Let us find the strain along [1-100] under uniaxial stress at which MoN (WC type) reaches a Fermi velocity of 6.33 ×10⁵ m/s, to within 0.01 ×10⁵ m/s. We try settings one at a time, calculating each with VASP 6.6.1 at the PBEsol level. Only the settings -2, -1, 0, +1 and +2 % are open to us, so we work with these.

As a starting point we take +2 %, which gives 6.26 ×10⁵ m/s. We began at one end of the range and got a value below the target. The search can only continue in one direction now. Trying +1 % gives 6.33 ×10⁵ m/s. We are within the tolerance now, and the search stops.